Tuning the isotopically pure lattice thermal conductivity at 300 K of Al2GaN3 (I-4m2) by biaxial strain in the (001) plane

At which biaxial strain in the (001) plane does Al2GaN3 (I-4m2) reach an isotopically pure lattice thermal conductivity at 300 K of 137 W/(m K), within 2 W/(m K)? We determine this by PBEsol calculations with VASP. The runs can only be carried out at the following settings: -3, -2, -1 and 0 %.

The first run, at -2 %, gives 142 W/(m K). That is too high. With one run we cannot tell which way to go, so a second run is made at 0 %. It gives 124 W/(m K).

A straight line through the two latest points gives about -1.4 %. We run the nearest available setting, -1 %, and get 133 W/(m K). Since -2 % and -1 % are adjacent settings and their results lie on opposite sides of the target of 137 W/(m K), the search cannot go further. Neither is close enough. Of the two, -1 % comes nearer, giving 133 W/(m K). Drawing a straight line between the two results, the target would lie at about -1.4 %.

For reference, all runs are collected in the following table in the order they were carried out.

```
strain (%)  lattice thermal conductivity at 300 K, single isotopes (W/(m K))
-2                                                                       142
0                                                                        124
-1                                                                       133
```